We look for a crystal with a band gap of 6.21 eV, give or take 0.20 eV, among 14 crystals that contain phosphorus. The calculations use AM05 in VASP 6.6.1 and are done for one candidate at a time. The structures were not relaxed with the same method: that step was done earlier with r2SCAN. We already know the mean atomic mass of all candidates:

```
candidate          mean atomic mass (u)
AlGaPN (Pmm2)                     35.42
Zn2Si2As3P (C2)                   55.33
Cs2AsPH4O8 (Pm)                   31.48
B5SbAs3P (R3m)                    43.16
GaIn5P6 (P3m1)                    69.14
Zn2Pb2As3P (C2)                  100.11
ScPO4 (I4_1/amd)                  23.32
Li3PO4 (Pnma)                     14.47
AlInBP3 (Cm)                      40.92
GaNi5P (P4/mmm)                   56.31
Na4Mg4Sb3P (Cm)                   48.79
LuPO4 (I4_1/amd)                  44.99
Al2Ga4P3N3 (C222)                 38.98
AgP2 (P2_1/c)                     56.61
```

We can be guided by a trend seen before in crystals that contain phosphorus: those with a higher mean atomic mass mostly have a smaller band gap.

1. We start with AgP2. The calculation gives 0.59 eV.
2. This is too low, so we turn to a crystal with a lower mean atomic mass: Li3PO4, with 14.47 u. It gives 6.11 eV.

This is the crystal we were looking for, so the search ends after two runs.